**Matching a wanted maximum zone-centre phonon frequency without LO shift among crystals that contain nickel**

Using PET-OMat-S in UPET, we calculate the maximum zone-centre phonon frequency without LO shift of 13 crystals that contain nickel one by one until one reaches 183 cm⁻¹ within 5 cm⁻¹. Earlier calculations give the following mean nearest-neighbour distance for the candidates:

| candidate | structure | mean nearest-neighbour distance (Å) |
|---|---|---|
| Fe3Ni2 | R-3m | 2.4176 |
| Cr3CoNiPd | P4mm | 2.4760 |
| NiB | CsCl type | 2.1765 |
| Ni4CuAgSn2 | R-3m | 2.5651 |
| Ta2Ni | antifluorite | 2.5727 |
| CoNi2Sn6 | Immm | 2.6904 |
| Ni5PdSn2 | Pmm2 | 2.5919 |
| CoNi2Ge6 | Immm | 2.4538 |
| FeCo2Ni | Pmmm | 2.4866 |
| TiNi | CsCl type | 2.6019 |
| CoNi3 | I4/mmm | 2.4762 |
| InNiSn | half-Heusler | 2.6984 |
| ZrNi6Si4 | P-6m2 | 2.3225 |

Earlier results for crystals that contain nickel show that those with a larger mean nearest-neighbour distance mostly have a lower maximum zone-centre phonon frequency without LO shift. This guides the choice.

The first candidate is CoNi3, with a maximum zone-centre phonon frequency without LO shift of 275 cm⁻¹.

Since the value is too high, we pick CoNi2Sn6, whose mean nearest-neighbour distance is larger at 2.6904 Å. The result is 183 cm⁻¹.

The target of 183 cm⁻¹ is met, and the search ends with this crystal.